To find out at which share of Al replaced by B the volume per atom of Al6P5N (P31m) equals 10.81 Å³ within 0.40 Å³, a series of PBE runs was made in VASP 6.6.1. Keep in mind that results exist only at 0, 33.3, 66.7, 83.3 and 100 %.

The search begins at 33.3 %, with a result of 15.64 Å³. That is too high, and one run doesn't show which way to go, so a second run follows at 66.7 %. It gives 12.95 Å³.

The last two points, joined by a straight line, hit the target at about 93 %. At 100 %, the nearest setting on offer, the result is 10.66 Å³. This is close enough to the target of 10.81 Å³, and the search ends after three runs.